# LiBi (P4/mmm): setting the volume per atom by changing the share of Bi replaced by Mg

The target is a volume per atom of 23.703 Å³ for LiBi (P4/mmm), with a tolerance of 0.200 Å³. The share of Bi replaced by Mg is varied, and each setting is calculated with PBEsol in SIESTA. Only the values 0, 50, 75 and 100 % can be sampled in the calculations.

At 100 %, the first run gives 19.875 Å³. Run one used the outermost setting, and the value came out too low. The remaining settings are all on one side. The search moved to 50 %. This run gave 20.956 Å³. The value moved toward the target but did not reach it. The next run goes further, to 0 %. It gives 23.565 Å³. The result is within the tolerance, so the search stops. In total we made three runs.